# Searching sheets that contain bromine for a wanted ionisation energy

To find which of 12 sheets that contain bromine comes within 0.07 eV of an ionisation energy of 6.56 eV, I ran rev-vdW-DF2 in VASP 6.6.1 for one candidate at a time.

Below is the band gap of each candidate, taken from earlier calculations.

| candidate | form | band gap (eV) |
|---|---|---|
| CrGaS2Br2 | single layer | 0.414 |
| GePbPBr | single layer | 0.765 |
| CoNiBr4 | single layer | 0.000 |
| CrBr3 | 2 layers | 1.419 |
| SnPbBr4 | 2 layers | 2.169 |
| CrSBr | 2 layers | 0.339 |
| CdPbBr4 | single layer | 2.825 |
| GaSBr | 2 layers | 1.369 |
| CdBr2 | parallel, Br over Br | 2.943 |
| CrFeBr6 | single layer | 0.181 |
| PbBrF | 2 layers | 2.740 |
| La2GeBr2 | 3 layers | 0.407 |

For sheets that contain bromine, earlier results show a higher ionisation energy mostly in those with a larger band gap. The search follows this.

The first candidate is CoNiBr4, with an ionisation energy of 5.97 eV. The value is too low, so a larger band gap is needed. GaSBr, at 1.369 eV, gives 6.56 eV. That meets the target of 6.56 eV, and the search stops after two runs.